Finding the pressure that gives Si3GeC6 (R3m) the wanted lattice parameter c

The question here is at which pressure the lattice parameter c of Si3GeC6 (R3m) reaches 46.456 Å, within 0.070 Å. I answer it with calculations using GFN1-xTB in tblite 0.8.0. The calculations can be set up at 0, 2, 4 and 8 GPa, and at no other settings.

At 0 GPa the result is 46.888 Å. The value so far is too high. Since pressure usually shortens the lattice parameters, the next run moves to 4 GPa, which gives 46.107 Å.

A straight line through the last two runs reaches the target at about 2.2 GPa. The nearest available setting is 2 GPa, which gives 46.461 Å. This lies within the tolerance of the target, so the search ends here.